Searching crystals of space group R3m that contain silicon for a target maximum atomic spin moment

Among 11 crystals of space group R3m that contain silicon, which reaches a maximum atomic spin moment of 0.46 μB to within 0.05 μB? Calculations with GPAW at the PBEsol level, one crystal at a time, decide it. The table lists the mean nearest-neighbour distance of each candidate, taken from earlier calculations.

```json
[
  {"candidate": "NbCrSiC", "mean nearest-neighbour distance (Å)": 2.165},
  {"candidate": "Co3Si2SeS", "mean nearest-neighbour distance (Å)": 2.220},
  {"candidate": "V2CoNiSi2", "mean nearest-neighbour distance (Å)": 2.322},
  {"candidate": "TiCrSiN", "mean nearest-neighbour distance (Å)": 2.124},
  {"candidate": "Fe3Co3Si2", "mean nearest-neighbour distance (Å)": 2.401},
  {"candidate": "LiFe6SiGe3", "mean nearest-neighbour distance (Å)": 2.408},
  {"candidate": "V2NiPtSi2", "mean nearest-neighbour distance (Å)": 2.362},
  {"candidate": "LiFe6Si3Ge", "mean nearest-neighbour distance (Å)": 2.386},
  {"candidate": "LiFe6Si2Ge2", "mean nearest-neighbour distance (Å)": 2.401},
  {"candidate": "ZrVSiC", "mean nearest-neighbour distance (Å)": 2.241},
  {"candidate": "HfVSiC", "mean nearest-neighbour distance (Å)": 2.236}
]
```

The choice is guided by earlier results for crystals of space group R3m that contain silicon: where the mean nearest-neighbour distance is larger, the maximum atomic spin moment is mostly larger.

1. We start with HfVSiC, which gives 0.34 μB.
2. Below the target, hence ZrVSiC next, whose mean nearest-neighbour distance of 2.241 Å is larger. Result: 0.27 μB.
3. ZrVSiC took the value further from the target despite its mean nearest-neighbour distance, so the rule of thumb has limits here. We continue. Since the value is too low, we pick V2CoNiSi2 with its larger mean nearest-neighbour distance (2.322 Å) and obtain 0.49 μB.

The target, 0.46 μB, is met within tolerance, so the search ends with this crystal after three runs.